Among 10 crystals of space group Cc, a crystal with a band gap of 1.999 eV (tolerance 0.080 eV) is sought. Each candidate is calculated separately with PBE in GPAW. The formation energy of each candidate, known from earlier calculations, is listed below.

| candidate | formation energy (eV/atom) |
|---|---|
| MgAgAsS3 | -0.539 |
| InP3O9 | -1.989 |
| AlAgTeSe | -0.479 |
| AlIn2As3 | -0.324 |
| GaCuAsCl | -0.308 |
| SrAgAsS3 | -0.778 |
| FeNi3B3 | -0.243 |
| In2SbAs | -0.159 |
| Ga2Te2S | -0.414 |
| SiGe3O8 | -1.815 |

In earlier results for crystals of space group Cc, crystals with a higher formation energy mostly had a smaller band gap, and this is used to direct the search.

Starting with Ga2Te2S, the calculation yields a band gap of 0.775 eV.

To raise the result, SrAgAsS3 is chosen, whose formation energy is lower (-0.778 eV/atom). Its value is 1.970 eV.

The value lies within the tolerance around the target of 1.999 eV, so this crystal is the one sought.